For GaIn3As2N2 (P-4m2), we search for the biaxial strain in the (100) plane that yields an in-plane stress of 0.7 GPa, allowing a deviation of 0.2 GPa. Each trial is a calculation with PBEsol in the unnamed plane-wave code. A run is possible at each of -2, -1, +1 and +2 %, and these are the only settings we can use.

The search opens with a run at -2 %, and the result is -2.4 GPa. The result up to this point is too low. It is known that more stretching needs more tensile stress, so the setting has to be shifted accordingly, and with +1 % the calculation gives 0.8 GPa. Since this is within the tolerance, no further runs are needed, and the search ends after two runs. The runs, interpolated, put the setting for exactly 0.7 GPa at approximately +0.91 %.